### Setting the minimum direct gap of Ga3InTe2Se2 (P3m1) through the pressure

At which pressure does the minimum direct gap of Ga3InTe2Se2 (P3m1) come to 0.35 eV, within 0.01 eV? I answered this with calculations using r2SCAN in GPAW. I took the geometries from a prior relaxation with PBE+D3(BJ). Only 0, 1, 2 and 4 GPa can be used as settings.

I started at 0 GPa, which gives 0.28 eV. The value from the first run, taken at an end of the range, was too low. The settings left to try all lie on the same side of it. Of these, 1 GPa is next, with a result of 0.29 eV. The last step went in the right direction but not far enough, so I continued to 2 GPa. It gives 0.35 eV. This falls within the tolerance, which ends the search after three runs.